This search looks for the strain along [001] under uniaxial stress at which the minimum direct gap of BP (zinc blende) comes to 3.11 eV, to within 0.01 eV. PBEsol calculations, run in the unnamed plane-wave code. Runs are possible only at -2.4, -1.6, -0.8 and 0 %.

The starting run, at 0 %, yields 3.38 eV. Too high on the first run, which already used an extreme setting. The search can only continue on the opposite side. -1.6 % gives 3.20 eV.

Straight-line estimate: -2.40 %. Next run at -2.4 %, the nearest available, returns 3.11 eV. The target is met within tolerance after three runs. No further runs.

The table below lists every run from this entry in order of execution.

```
strain (%),minimum direct gap (eV)
0,3.38
-1.6,3.20
-2.4,3.11
```